**Reaching a set band gap in ScInN2 (P3m1) by adjusting the biaxial strain in the (0001) plane**

This section searches for the biaxial strain in the (0001) plane at which ScInN2 (P3m1) has a band gap of 1.38 eV, within 0.02 eV. The runs use PBEsol in Quantum ESPRESSO 7.5. No values are stored for settings other than 0, +1.2, +2.4 and +3.6 %.

A first calculation at 0 % yields 1.44 eV. A first run at the edge of the range gave a value that was too high. Because settings remain on one side only, +2.4 % is tried next. It gives 1.13 eV. Between 0 % and +2.4 % the value passes the target. A run at +1.2 %, in that range, gives 1.33 eV. Between 0 % and +1.2 %, two neighbouring settings, the results bracket 1.38 eV, but neither is within the tolerance. +1.2 % is the nearer of the pair and gives 1.33 eV. Drawing a straight line between the two results suggests that the target would be reached at about +0.7 %.

All runs from the description above are collected here in the order of execution.

| strain (%) | band gap (eV) |
|---|---|
| 0 | 1.44 |
| 2.4 | 1.13 |
| 1.2 | 1.33 |